**Adjusting pressure to reach a target lattice parameter c in InCu (R-3m)**

For InCu (R-3m), the pressure is varied until the lattice parameter c comes to 12.5698 Å within 0.0200 Å, with each run calculated by r2SCAN in VASP 6.6.1. The available settings are 0, 5, 10, 15 and 20 GPa, and runs at settings in between are not possible.

Starting at 15 GPa, the calculation gives 12.2774 Å. At present the value is too low. Physics tells us that pressure usually shortens the lattice parameters, so 5 GPa comes next. Its result is 12.4424 Å. Using a straight line through the two latest results gives about −2.7 GPa, and the run at 0 GPa, the nearest setting, gives 12.5705 Å. That is close enough to 12.5698 Å, and the search stops after three runs.